Calculations with PBE0@PBE in GPAW are used to find the biaxial strain in its plane at which the band gap of GeP (single layer) equals 3.061 eV within 0.007 eV. Before these calculations, all structures had been relaxed with r2SCAN. Only the settings -1, -0.5, 0, +0.5 and +1 % are available for calculation, and no values in between can be run.

At 0 %, the first calculation gives 2.976 eV. Too low, but the direction is not yet clear from a single run. A second run at −1 % gives 3.063 eV. This is within the tolerance. The search is complete after two runs.